**The mean nearest-neighbour distance of MoTeO6 (P4/mmm) as a function of pressure**

At which pressure does the mean nearest-neighbour distance of MoTeO6 (P4/mmm) come to 1.8741 Å, within 0.0008 Å? We answer this with PBEsol calculations in Quantum ESPRESSO. Calculations are available only at 0, 1.5, 3 and 6 GPa.

A first run at 0 GPa returns 1.8910 Å. It is known that pressure usually brings the atoms closer together. As the result was too high, the search moved to 1.5 GPa and obtained 1.8865 Å. A straight line through the two most recent points meets the target near 5.6 GPa. The run at 6 GPa, the nearest possible setting, yields 1.8740 Å. The target of 1.8741 Å is thus met within the tolerance, and the search stops here.

The runs described above are listed below in the order in which they were made.

```
pressure (GPa)  mean nearest-neighbour distance (Å)
0                                            1.8910
1.5                                          1.8865
6                                            1.8740
```